Task: find the pressure at which NiAuSi4 (P4/mmm) has a lattice parameter a of 3.890 Å (tolerance 0.004 Å). Calculations are run with PBE in VASP. The available settings are limited to 0, 1.5, 3, 4.5 and 6 GPa.

Run 1, at 3 GPa: 3.873 Å.
Because pressure usually shortens the lattice parameters, and the value obtained so far is too low, the search was moved to 1.5 GPa. This run gave 3.892 Å.
This falls within the tolerance, so no further settings were tried.
The interpolated setting for 3.890 Å is about 1.66 GPa.